A search was made among 10 crystals of space group Cm that contain carbon for a formation energy of 0.463 eV/atom, within 0.030 eV/atom, with each candidate calculated in turn using r2SCAN in VASP 6.6.1. The table below gives the volume per atom of every candidate, as known from previous calculations.

```
candidate	volume per atom (Å³)
Si3Pb5C2	23.67
Nb3W3C5	11.69
NbSi7C8	10.83
W2MoC3	10.44
GePb2C	24.78
Si2SnC2	14.39
Si6Ge3Sn2C	21.03
Si3Ge5C2	17.02
Si5Ge4C5	13.69
Si7Sn2C	20.13
```

The choice of candidates was guided by earlier results for crystals of space group Cm that contain carbon, in which the formation energy was mostly higher where the volume per atom was larger.

Starting with W2MoC3, the calculation gave −0.214 eV/atom. Being too low, the result led to the choice of Si7Sn2C, a crystal with a larger volume per atom of 20.13 Å³, which yielded 0.260 eV/atom. By a linear estimate from the two latest results, the target corresponds to a volume per atom of about 24.28 Å³. The closest remaining candidate, GePb2C at 24.78 Å³, yielded 0.900 eV/atom. A linear estimate based on the last two results gave a volume per atom of about 21.60 Å³. The candidate Si6Ge3Sn2C, with 21.03 Å³, was closest and resulted in 0.275 eV/atom. A straight line through the last two results put the target at a volume per atom of about 22.16 Å³. Of the candidates left, Si3Pb5C2 came nearest, at 23.67 Å³, and it gave 0.468 eV/atom. This crystal matched the target of 0.463 eV/atom, and the search ended after five runs.